# Volume per atom of Nb (bcc) as a function of biaxial strain in the (001) plane

This search looks for the biaxial strain in the (001) plane that gives Nb (bcc) a volume per atom of 18.312 Å³, with a tolerance of 0.020 Å³. All runs use r2SCAN+SOC in the unnamed code. The available settings are limited to 0, +0.8, +1.6 and +2.4 %.

Starting at +1.6 % gives a value of 18.230 Å³. It is known that stretching a crystal usually gives it more volume. The value so far being too low, +2.4 % was chosen next and gave 18.325 Å³.

This meets the target of 18.312 Å³ within the tolerance, and the search stops after two runs. Interpolation between the results gives about +2.291 % for exactly 18.312 Å³.